The task is to find the biaxial strain in the (100) plane that gives NbV2WO8 (Cmm2) a volume per atom of 10.16 Å³, to within 0.04 Å³. The volume per atom is calculated with PBEsol in VASP. Only the settings -2.4, -1.2, 0, +1.2 and +2.4 % can be computed.

The first run, at 0 %, gives 10.55 Å³. The current value is too high. Since stretching a crystal usually gives it more volume, the setting should move accordingly. The next run uses -2.4 %. Its value is 10.16 Å³. This meets the target of 10.16 Å³ within the tolerance. The search stops after two runs.